This page records a search among 8 crystals that contain gold for a Fermi velocity of 5.5 ×10⁵ m/s (tolerance 0.4 ×10⁵ m/s). Each candidate was calculated individually with PBE+D4 as implemented in CP2K.

The mean nearest-neighbour distance of each candidate is known from earlier calculations and is listed in the table below.

| candidate | mean nearest-neighbour distance (Å) |
|---|---|
| AuSe (C2/m) | 2.5017 |
| AuSe (rock salt) | 2.7157 |
| ZnAu (CsCl type) | 2.7229 |
| Li2AuAs (Heusler) | 2.6665 |
| CdAu (CsCl type) | 2.8923 |
| AuBiO2 (P4mm) | 2.3077 |
| AuSe3 (P4/mmm) | 2.5960 |
| AuSe (NiAs type) | 2.7652 |

For crystals that contain gold, earlier results indicate that the Fermi velocity is mostly higher where the mean nearest-neighbour distance is larger. The choice of candidates follows this tendency.

1. Starting with CdAu, the result is 15.4 ×10⁵ m/s.
2. The next candidate is AuSe (C2/m), selected for its smaller mean nearest-neighbour distance of 2.5017 Å, since the previous value was too high. Its result is 5.3 ×10⁵ m/s.

The result falls within the tolerance, so this crystal is the one that was looked for, and the search ends after two runs.